# Search among crystals of two elements for a target effective electron mass

To identify which of 8 crystals of two elements reaches an effective electron mass of 0.104 mₑ, within 0.020 mₑ, the candidates are calculated in turn with LDA in ABINIT. The crystal structures had been relaxed beforehand with r2SCAN.

The table below lists the band gap of the candidates as known from earlier calculations.

```
candidate	band gap (eV)
K3Sb (Fm-3m)	0.6
SnO2 (P6_222)	1.9
SiO2 (P6_222)	5.5
GeC (zinc blende)	1.6
SnC (zinc blende)	0.8
TiO2 (P6_222)	3.4
SiC (zinc blende)	1.3
RbN3 (P4/mmm)	3.6
```

Among crystals of two elements, a larger effective electron mass is mostly seen where the band gap is larger, according to earlier results. This guides the selection. An effective electron mass of 0.327 mₑ is obtained for the first candidate, GeC. Too high a value is obtained, so the search moves to a smaller band gap. For K3Sb, with 0.6 eV, the result is 0.093 mₑ. This crystal is therefore the one sought, and the search is ended.